The question is which biaxial strain in the (0001) plane gives LiOsO3 (R-3c) a strain normal to the plane of −2.04 %, to within 0.40 %. I answered it with PBEsol calculations in Quantum ESPRESSO 7.5. Runs are only available at -3, -1.5, +1.5 and +3 %.

Starting at −1.5 %: 1.91 %.

So far the result is too high. Because a crystal that is stretched in a plane usually gets thinner across it, the setting moves to +3 %, which gives −3.47 %.

A straight line through the last two runs reaches the target at about +1.8 %. The nearest available setting is +1.5 %, which gives −1.79 %.

This is within the tolerance, and the search is done.